# Finding the pressure that gives TiSe2 (CdI2 type) the volume per atom we want

We now use VASP 6.6.1 and r2SCAN+D3(BJ) to find out at what pressure the volume per atom of TiSe2 (CdI2 type) comes to 20.874 Å³, allowing a tolerance of 0.100 Å³. You cannot pick any setting you like, though. A run can be carried out at 0, 1.5, 3 and 6 GPa only.

At 0 GPa, the first run comes out at 21.768 Å³. At the moment the value is too high. It helps to recall that pressure lowers the volume per atom. Following this, we choose 3 GPa, and the result is 20.339 Å³. The last two runs define a straight line, which crosses the target near 1.9 GPa. The closest setting on offer is 1.5 GPa. It gives 20.930 Å³. That is close enough to the target of 20.874 Å³, and we can stop.

For reference, here are all of the runs from this example, in the order we made them.

```
pressure (GPa)	volume per atom (Å³)
0	21.768
3	20.339
1.5	20.930
```